Question: which of 10 crystals of space group R-3m has an elastic constant C11 of 393 GPa, within 8 GPa? The elastic constant C11 is calculated with PET-OMAD-S+D3(BJ) in UPET, one candidate at a time.

The table below gives the volume per atom of every candidate. These values come from earlier calculations.

| candidate | volume per atom (Å³) |
|---|---|
| ScInN2 | 11.557 |
| Sb2Se3 | 24.823 |
| Sc5Al2N7 | 10.083 |
| Y2Al3In3N8 | 11.119 |
| Y2Al5InN8 | 10.050 |
| ZnSiN2 | 8.333 |
| ScGaN2 | 10.051 |
| Sc6AlN7 | 10.456 |
| GaAlN2 | 8.681 |
| SiGe5N8 | 9.481 |

For crystals of space group R-3m, earlier results indicate that the elastic constant C11 is mostly lower where the volume per atom is larger. The search uses this to decide which candidate to try.

1. The first candidate is ScGaN2. Its elastic constant C11 is 436 GPa.
2. Too high, so the search moves to a larger volume per atom. ScInN2 has 11.557 Å³ and gives 391 GPa.

That matches 393 GPa. Search done after two runs.